The question is which of these 11 crystals that contain gold has a mean nearest-neighbour distance of 2.4941 Å, within 0.0300 Å. The mean nearest-neighbour distance is calculated with SevenNet-0 in SevenNet, one candidate at a time. Every candidate has a known mean atomic mass, shown in the following table.

```
candidate	mean atomic mass (u)
ScFeAu2O4 (C2/m)	70
MgGaAu (P-62m)	97
CuAu3Sn4 (C2/m)	141
InAuO2 (P6_3/mmc)	86
NiAuSn2 (P-3m1)	123
AlIn3Au2Sb6 (C222)	125
Cu5AuI6 (P3m1)	106
Au2BrO3 (R-3m)	87
YVCoAu (Amm2)	99
In3Cu2Au2Sn (Pmm2)	123
In2CuAu3 (P4mm)	147
```

Among crystals that contain gold, a higher mean atomic mass has mostly gone with a larger mean nearest-neighbour distance in earlier results, so the next candidate is chosen accordingly.

Starting with AlIn3Au2Sb6, the calculated mean nearest-neighbour distance is 2.7556 Å. Too high. The next candidate is YVCoAu, whose mean atomic mass is lower at 99 u, and it gives 2.4837 Å. That result is within the tolerance of the target, so this is the crystal the search was after.